Screening crystals of space group Imm2 that contain nitrogen by density

Which of 15 crystals of space group Imm2 that contain nitrogen has a density of 10.837 g/cm³, within 0.200 g/cm³? Candidates are calculated one at a time, using PET-MAD-S 1.6 in UPET.

For every candidate, the mean atomic mass is already known:

| candidate | mean atomic mass (u) |
|---|---|
| Y2AlIn2N5 | 50.45 |
| CaGe6N8 | 39.19 |
| YGaInN3 | 52.58 |
| B3As2N | 32.71 |
| ZrHfTi3N5 | 48.34 |
| Zr3Sn3N8 | 52.99 |
| HfMo4CN4 | 63.03 |
| Zr2HfTiN4 | 58.10 |
| AlIn2N3 | 49.77 |
| AlIn3P2N2 | 57.68 |
| Nb2RuWN3 | 73.25 |
| AlIn2AsN2 | 59.93 |
| SrGe6N8 | 42.36 |
| ZrHf3NbC3N2 | 78.36 |
| Hf2NbCN2 | 81.65 |

Among crystals of space group Imm2 that contain nitrogen, a higher mean atomic mass mostly goes with a higher density. Earlier results show this. The choice of candidate follows it.

Candidate one is YGaInN3. Result: 7.124 g/cm³.

Too low. Nb2RuWN3, with a higher mean atomic mass of 73.25 u, comes next. It yields 10.707 g/cm³.

This is the crystal that was looked for. The search took two runs.